# The volume per atom of SnS2 (Fd-3m) as a function of share of S replaced by Se

Calculations with rev-vdW-DF2 in VASP 6.6.1 are used to find the share of S replaced by Se at which the volume per atom of SnS2 (Fd-3m) comes to 24.975 Å³, to within 0.300 Å³. Calculations are available only at 0, 25, 62.5, 87.5 and 100 %.

Starting at 100 %, the calculation gives 26.979 Å³.

A value that is too high at the very edge of the range leaves only one direction open. Accordingly, 87.5 % is tried next, with a result of 26.541 Å³.

A straight line through the last two runs reaches the target at about 43 %. The nearest available setting lies at 25 %, where the result is 24.352 Å³.

As the target falls between the values obtained at 25 % and 87.5 %, an intermediate run is made at 62.5 %. The result is 25.666 Å³.

Between the neighbouring settings 25 % and 62.5 % the result passes through 24.975 Å³, but neither setting gives a value within the tolerance. The closest result, 24.352 Å³, belongs to 25 %. A linear estimate places the target at about 43 %.